For ZrO2 (P2_1/c), we seek the thickness of a film with (010) faces giving a minimum direct gap of 2.16 eV, with a tolerance of 0.01 eV, from PBE calculations carried out in the unnamed code. Calculations are available only at 5.2, 7.9, 10.5 and 13.1 Å.

A first run at 7.9 Å returns 2.05 eV. This is below the target, and a single run does not show which way to move, so a second run is made at 5.2 Å. It gives 2.15 eV. This value falls within the tolerance, and no further runs are needed.